This section searches for the biaxial strain in the (0001) plane that gives ScGa2InO6 (R3) a minimum direct gap of 2.979 eV, with a tolerance of 0.010 eV. All runs use WC, as implemented in GPAW. Before these calculations, all structures had been relaxed with r2SCAN. The available settings are limited to -1.5, -0.75, 0, +0.75 and +1.5 %.

The search begins at 0 %, with a result of 2.946 eV.

This is too low, and one run does not show in which direction to go, so a second run is made at +1.5 %. It gives 2.640 eV.

The last step went in the wrong direction, so the next run is at -1.5 %, on the other side. It gives 3.077 eV.

The last two runs, joined by a straight line, point to about -0.83 %. At -0.75 %, the nearest available setting, the result is 3.019 eV.

The search ends without a match. Settings -0.75 % and 0 % are neighbours and bracket 2.979 eV, yet both results fall outside the tolerance. The nearest result is 2.946 eV, from 0 %, and a straight line between the two gives the target at roughly -0.34 %.